This search asks which of 11 crystals of four elements reaches a formation energy of -0.821 eV/atom, with a tolerance of 0.030 eV/atom. The calculations use PBEsol in the unnamed code and treat the candidates one by one. Earlier calculations have already provided the mean nearest-neighbour distance for every candidate, as shown in the table below.

```
candidate     structure  mean nearest-neighbour distance (Å)
MnFe2Ni5Ir4        Pmmm                               2.5332
Ta2WMoC4           Amm2                               2.1903
CdHg2Se2S        Cmc2_1                               2.5701
K2MnCoF6         P4/mmm                               2.1953
AuPdSnSb           P3m1                               2.7524
Ni2Ir2SiGe         P4mm                               2.3457
ZrSi4GeN8          C2/m                               1.8503
In5SbAs3P           R3m                               2.6256
TaWMoP3             P-6                               2.4571
Pd4Ir4Si5Ge3         Pm                               2.4241
GeBi2Te2S2        I-4m2                               2.8647
```

A helpful pattern comes from earlier results for crystals of four elements: when the mean nearest-neighbour distance is larger, the formation energy is mostly higher too. We use this to decide where to look. We begin with Ni2Ir2SiGe, whose formation energy comes out as -0.351 eV/atom. This is too high, so we next try a crystal with a smaller mean nearest-neighbour distance: Ta2WMoC4, whose mean nearest-neighbour distance is 2.1903 Å. It gives -0.243 eV/atom. Contrary to the rule, Ta2WMoC4 takes us further from the target. Clearly the mean nearest-neighbour distance alone does not decide the outcome, so we carry on. Since the result is too high, the next candidate should have a smaller mean nearest-neighbour distance. ZrSi4GeN8, at 1.8503 Å, gives -0.806 eV/atom. That is close enough to -0.821 eV/atom, which makes this crystal the one we wanted. We needed three runs to find it.